Among 9 crystals that contain zinc, one with a longitudinal speed of sound of 5.20 km/s, within 0.10 km/s, is sought. Candidates are calculated one at a time with MACE-MPA-0 in MACE. The volume per atom of the candidates, taken from earlier calculations, is listed below.

| candidate | volume per atom (Å³) |
|---|---|
| CaMgZnN2 (P2/c) | 12.93 |
| ZnAlGaSe4 (I-4) | 25.15 |
| Zn2AlGa3O8 (R-3m) | 10.56 |
| Zn6Te5O (P31m) | 25.67 |
| Zn2HgO3 (R-3m) | 12.66 |
| ZnCo4Ge3 (R3) | 12.43 |
| Zn2Cd2HgS5 (R3m) | 23.95 |
| Mg3ZnCd2O6 (Pm) | 13.73 |
| ZnPt3 (Cu3Au type) | 15.14 |

Among crystals that contain zinc, a larger volume per atom mostly goes with lower values of longitudinal speed of sound, according to earlier results. The search uses this.

First comes Zn2HgO3, which gives 4.48 km/s. Too low. Moving to a smaller volume per atom, the next candidate is Zn2AlGa3O8 (10.56 Å³), which yields 7.00 km/s. The last two results, joined by a straight line, suggest a volume per atom of about 12.06 Å³. Among the rest, ZnCo4Ge3 (12.43 Å³) is nearest. It gives 5.60 km/s. The results so far and the rule that guided the search place the wanted volume per atom between 12.43 Å³ and 12.66 Å³, but no untried candidate falls in that range. The closest result, after three runs, was that of ZnCo4Ge3, at 5.60 km/s.